Using Quantum ESPRESSO and LDA, we look for the pressure at which the calculated volume per atom of InN (wurtzite) equals 14.828 Å³, allowing a deviation of 0.030 Å³. Keep in mind that runs are available only at 0, 1.5, 3 and 6 GPa, so the answer has to be one of these values.

The first calculation, at 0 GPa, yields 14.982 Å³. Our current result is too high, and we know that pressure lowers the volume per atom. This tells us which side of the range to search, and the next run, with 3 GPa, gives 14.695 Å³. If we draw a straight line through the two most recent results, it meets the target near 1.6 GPa. We therefore run at 1.5 GPa, the closest setting we can use, and get 14.836 Å³. This lies within the tolerance of the target, so the search ends here.